Using HSEsol in VASP, we calculate the band gap of 9 crystals of three elements one at a time until one reaches 5.580 eV, within 0.200 eV. All structures had been relaxed with PBEsol before the properties were calculated with a different method.

The mean atomic mass is already known for every candidate and is listed below:

| candidate | mean atomic mass (u) |
|---|---|
| PbSb2Te4 (I-4m2) | 137.3 |
| ScAlO3 (R3c) | 24.0 |
| MgSiN2 (R-3m) | 20.1 |
| BeHgS2 (P-4m2) | 68.4 |
| CaTiO3 (cubic perovskite) | 27.2 |
| Cd2AsBr (P3m1) | 94.9 |
| ScGaN2 (P3m1) | 35.7 |
| Mg3ZnO4 (Cmmm) | 25.3 |
| Si3SnC4 (P3m1) | 31.4 |

For crystals of three elements, earlier results indicate that the mean atomic mass and the band gap mostly move in opposite directions, with a higher mean atomic mass going with a smaller band gap. We let this guide the search.

For the first candidate, PbSb2Te4, the calculation gives 0.000 eV. The value is too low. A lower mean atomic mass should help, so we take ScGaN2, whose mean atomic mass is 35.7 u, and obtain 3.431 eV. Since the result is below the target, we turn to a crystal with a lower mean atomic mass, namely MgSiN2 (20.1 u). It gives 5.687 eV. This crystal satisfies the target of 5.580 eV, which ends the search.